Matching a wanted volume per atom across crystals of space group Cm

The task is to find, among 12 crystals of space group Cm, a crystal whose volume per atom is 14.721 Å³ within 0.600 Å³. Each candidate is calculated in turn with MACE-MPA-0, using MACE.

The mean atomic mass of each candidate is already known and is listed below.

```json
[
  {"candidate": "Al4CoNi3Si4", "mean atomic mass (u)": 37.94},
  {"candidate": "HfGeSn2P4", "mean atomic mass (u)": 76.55},
  {"candidate": "ReWP4", "mean atomic mass (u)": 82.32},
  {"candidate": "Si5Sn2C", "mean atomic mass (u)": 48.73},
  {"candidate": "Y2Al3GaN6", "mean atomic mass (u)": 34.38},
  {"candidate": "TaNb2VC2", "mean atomic mass (u)": 73.62},
  {"candidate": "Ga2In4Sb3P3", "mean atomic mass (u)": 88.08},
  {"candidate": "MgGe2SnSb4", "mean atomic mass (u)": 96.91},
  {"candidate": "Al2InAs3", "mean atomic mass (u)": 65.59},
  {"candidate": "YSc3Si6N8O6", "mean atomic mass (u)": 25.01},
  {"candidate": "Al7GaN8", "mean atomic mass (u)": 23.17},
  {"candidate": "Cu2GeS3", "mean atomic mass (u)": 49.32}
]
```

Earlier results hold a useful trend for crystals of space group Cm. Their volumes per atom mostly rise with their mean atomic masses, so a higher mean atomic mass points to a larger volume per atom, and this guides the choice.

1. For the first candidate, TaNb2VC2, the result is 13.287 Å³.
2. Too low, so we move to a higher mean atomic mass. For ReWP4, with 82.32 u, the result is 14.315 Å³.

The match is within the tolerance, so the search over crystals is complete.